The task is to find the shear strain between [1-100] and [0001] at which B (R-3m) has a band gap of 1.285 eV, within 0.006 eV. I use WC in GPAW for the calculations. I took crystal structures that had already been relaxed with PBEsol. For this exercise, runs are possible at 0, +1.2, +2.4 and +3.6 % only.

Starting at 0 %, I obtain 1.344 eV. Too high on the first run, at a setting that cannot be pushed further: so the remaining candidates all lie on one side. The next run uses +1.2 % and gives 1.343 eV. The direction is right but the step was not large enough. I continue to +3.6 % and obtain 1.218 eV. I fit a straight line to the last two runs and read off about +2.3 %. The run at +2.4 %, the nearest available setting, gives 1.281 eV. Close enough: the search finishes here, after four runs in total.